## Search over strain along [001] under uniaxial stress for a chosen mean nearest-neighbour distance of ZrGeTe4 (Cmc2_1)

This section looks for the strain along [001] under uniaxial stress that gives ZrGeTe4 (Cmc2_1) a mean nearest-neighbour distance of 2.720 Å, within 0.001 Å. All runs use PET-MAD-S 1.6+D3(BJ) in UPET. Calculations are available only at -3.6, -2.4, -1.2 and 0 %.

A first calculation at -3.6 % yields 2.716 Å.

A result that is too low calls for a change of setting. The change is chosen because stretching a crystal usually moves its atoms apart. -1.2 % is taken next. It yields 2.725 Å.

The straight line through the last two points gives -2.5 %. The nearest possible setting is -2.4 %. There the value is 2.720 Å.

This is within the tolerance. The search ends here.